The target is a volume per atom of 27.02 Å³ for Na2AgSn (P6_3/mmc), with a tolerance of 0.02 Å³. The setting varied is strain along [0001] under uniaxial stress, and each point is calculated with PBE in VASP 6.6.1. The accessible settings are limited to 0, +0.75, +1.5 and +2.25 %.

A first calculation at +2.25 % returns 27.16 Å³.

Because stretching a crystal usually gives it more volume, a value that is too high points to +0.75 % as the next setting. That run gives 26.86 Å³.

A straight line through the last two runs reaches the target at about +1.55 %. The nearest available setting is +1.5 %, which gives 27.01 Å³.

The tolerance is met, and the search concludes.